Using SIESTA with optB88-vdW, we search for the biaxial strain in the (001) plane at which Ba2MgWO6 (Fm-3m) has an in-plane stress of -3.909 GPa, to within 0.400 GPa. Runs can be done at -1.6, -0.8, +0.8 and +1.6 %, but not at any setting in between or beyond.

A first calculation at +0.8 % yields 1.766 GPa.

So far the value is too high. Since more stretching needs more tensile stress, the next setting to try is -1.6 %, which gives -4.130 GPa. This result is close enough, so no further runs are needed.